This search looks for the strain along [0001] under uniaxial stress at which the density of Mg3Zn2O5 (R-3m) equals 5.007 g/cm³, with a tolerance of 0.006 g/cm³. The calculations are done with rigid-ion Morse in LAMMPS. Calculations are available only at -1.5, 0, +1.5 and +3 %.

At 0 %, the starting point, the result is 5.047 g/cm³. The current result is too high, and stretching a crystal usually lowers its density. This points to +1.5 % as the next setting. The run there gives 5.006 g/cm³. The target was 5.007 g/cm³. This result is within the tolerance, so no further run is needed.